The goal is a density of 6.810 g/cm³ for SbAsTe2Se (C2), within 0.040 g/cm³. The setting varied is the pressure. Calculations use LDA in CP2K 2026.2. Calculations are restricted to the settings 0, 1, 2, 3 and 4 GPa.

A first calculation is made at 2 GPa. It returns 6.672 g/cm³.
The current value is too low. It is known that pressure raises the density. The search therefore moves to 4 GPa, which gives 7.005 g/cm³.
The last two results define a straight line. This line meets the target at about 2.8 GPa. The next run uses the nearest setting, 3 GPa, and gives 6.822 g/cm³.
The result matches the target of 6.810 g/cm³ within the tolerance. No further runs are needed.

Each run of the workflow has one row in the table below. The rows keep the order of the runs.

```
pressure (GPa)  density (g/cm³)
2                         6.672
4                         7.005
3                         6.822
```